Which of 10 crystals of space group Immm has a formation energy of -0.5760 eV/atom, within 0.0700 eV/atom? The formation energy is calculated for one candidate at a time with PBE in SIESTA. Known values of mean atomic mass for the candidates are listed in the following table.

\begin{tabular}{lr}
\hline
candidate & mean atomic mass (u) \\
\hline
VPt2 & 147.0 \\
Zr2TiC3 & 44.4 \\
TaNb2C3 & 67.1 \\
Sc2AlAs3 & 56.9 \\
Zr2TiO6 & 36.3 \\
Ti2Pt & 96.9 \\
ZrSiGe2O8 & 32.7 \\
Co3Ni2Si10 & 38.3 \\
Sc6GaN7 & 31.3 \\
TiNb2N3 & 45.9 \\
\hline
\end{tabular}

Earlier results for crystals of space group Immm show that those with a higher mean atomic mass mostly also have a higher formation energy. This relation guides the choice of the next candidate.

1. Calculation begins with Zr2TiO6, which gives -3.3043 eV/atom.
2. The result is too low, so a crystal with a higher mean atomic mass is taken next: VPt2, with a mean atomic mass of 147.0 u. It gives -0.5591 eV/atom.

This crystal therefore meets the requirement, and the search concludes after two runs.